Search among 11 films that contain mercury for a band gap of 0.960 eV (tolerance 0.050 eV). Each candidate run separately, PBE in the unnamed code.

From earlier calculations, mean nearest-neighbour distance is already available for each candidate:

\begin{tabular}{lrrr}
\hline
candidate & crystal structure & film & mean nearest-neighbour distance (Å) \\
\hline
Cd2Hg2Te3Se(11-20) & R3m & 6.9 Å & 2.7537 \\
Au9HgSn2(100) & C2 & 8.7 Å & 2.8040 \\
Cd3Hg2SeS4(11-20) & R3m & 8.5 Å & 2.5189 \\
Zn2Cd2Hg2Te3S3(010) & – & 9 Å, S at the surface & 2.5468 \\
Ba4CdHgSn2(10-10) & R-3m & 3.5 Å & 3.3668 \\
Cd3Hg2Se2S3(11-20) & R3m & 6.4 Å & 2.5442 \\
ZnHg2TeS2(100) & Imm2 & 8.6 Å & 2.4327 \\
Hg5Te2S3(11-20) & R3m & 6.6 Å & 2.5898 \\
Sr3Hg2(100) & P4/mbm & 4.6 Å & 3.3042 \\
Mg2Hg2SeS3(11-20) & R3m & 4.2 Å & 2.4083 \\
CdHgS2(11-20) & R3m & 6.3 Å & 2.5036 \\
\hline
\end{tabular}

Previous results for films that contain mercury: larger mean nearest-neighbour distance, mostly smaller band gap. Used to order the candidates.

Began with ZnHg2TeS2(100), which gives 1.147 eV.

Above target, so larger mean nearest-neighbour distance next: Cd3Hg2SeS4(11-20), mean nearest-neighbour distance 2.5189 Å, gives 1.161 eV.

Away from the target with Cd3Hg2SeS4(11-20), contrary to what mean nearest-neighbour distance suggested. Continuing the search. To bring the value down, Hg5Te2S3(11-20) with a larger mean nearest-neighbour distance (2.5898 Å) is calculated next: 1.006 eV.

This is the crystal sought. Search closed.